Finding the share of Cd replaced by Zn that gives CdTe (zinc blende) the wanted Grüneisen parameter

Using PBEsol in VASP, we look for the share of Cd replaced by Zn at which CdTe (zinc blende) reaches a Grüneisen parameter of 0.582, allowing 0.020 either way. Only a fixed set of settings is available for runs, namely 0, 25, 50, 75 and 100 %.

We start at 25 % and get 0.631.

The value is too high, but one run does not show the direction. We try 75 % next and get 0.789.

The last two runs, joined by a straight line, point to about 9 %. So we take 0 %, the closest available setting, which gives 0.576.

This is close enough to the target of 0.582, which ends the search after three runs.